Volume per atom of AlP (wurtzite) as a function of strain along [1-100] under uniaxial stress, and where it meets the target

Using PBEsol in SIESTA, I looked for the strain along [1-100] under uniaxial stress that brings the volume per atom of AlP (wurtzite) to 21.003 Å³, to within 0.020 Å³. I should say that runs are possible at 0, +1, +2 and +3 % and at nothing in between.

At 0 %, the first calculation gave 20.763 Å³. Up to now the value is too low. It is known that stretching a crystal usually gives it more volume. Following that, the search moves on to +1 %, where the result is 20.864 Å³. The linear estimate from the two latest runs is about +2.4 %. At +2 %, the nearest setting available, the result was 20.965 Å³. The result moved towards the target but didn't reach it, so I went on to +3 %, which gave 21.066 Å³. The two neighbouring settings +2 % and +3 % give results on either side of 21.003 Å³, and neither is within the tolerance. The better of them is +2 %, with 20.965 Å³. A straight line between the two results meets the target at about +2.4 %, which falls between the available settings.

The runs described so far are listed below in the order they were made.

| strain (%) | volume per atom (Å³) |
|---|---|
| 0 | 20.763 |
| 1 | 20.864 |
| 2 | 20.965 |
| 3 | 21.066 |